The minimum direct gap of crystals of three elements and the search for a given value

Among 13 crystals of three elements, I looked for one with a minimum direct gap of 8.434 eV, within 0.200 eV, calculating the minimum direct gap with DD-RSH-CAM in VASP 6.6.1 for one candidate at a time. The structures were not relaxed in these calculations but had been relaxed with HSE06 before. The known values of mean atomic mass for the candidates are these:

| candidate | structure | mean atomic mass (u) |
|---|---|---|
| Zn2SeO | P-4m2 | 56.43 |
| RbNbO3 | P4mm | 45.27 |
| NbAlO4 | C2/m | 30.65 |
| TiPbS3 | P4mm | 70.25 |
| ZnGeO3 | R-3 | 37.20 |
| BaPb3O4 | I4mm | 102.87 |
| LaAuTe2 | Pnnm | 147.77 |
| ZnSiN2 | Pna2_1 | 30.37 |
| LaGaO3 | cubic perovskite | 51.33 |
| CaSiO3 | cubic perovskite | 23.23 |
| AlAgSe2 | I-42d | 73.20 |
| SrSnO3 | R-3c | 50.87 |
| Li4BrN | R-3m | 20.28 |

For crystals of three elements, earlier results indicate that the minimum direct gap is mostly smaller where the mean atomic mass is higher. The choice of candidates followed this.

The first candidate was ZnGeO3, for which the minimum direct gap came out as 6.045 eV.

That is too low, so I took a crystal with a lower mean atomic mass next: CaSiO3, with a mean atomic mass of 23.23 u. It gave 8.439 eV.

This is the crystal I was looking for, so the search ends here.